Aim: find the biaxial strain in the (0001) plane at which HfSe2 (CdI2 type) has a volume per atom of 24.367 Å³, within 0.030 Å³. The runs use PBE+D3(BJ) in GPAW. Runs can only be done at -0.5, 0, +0.5 and +1 %. Nothing in between is available.

First run at 0 %: 24.179 Å³. Because stretching a crystal usually gives it more volume, and the current value is too low, +0.5 % is the setting to try next. It gives 24.373 Å³. That is near enough to 24.367 Å³. Search finished after two runs. An interpolation between the runs suggests that 24.367 Å³ itself would come at roughly +0.485 %.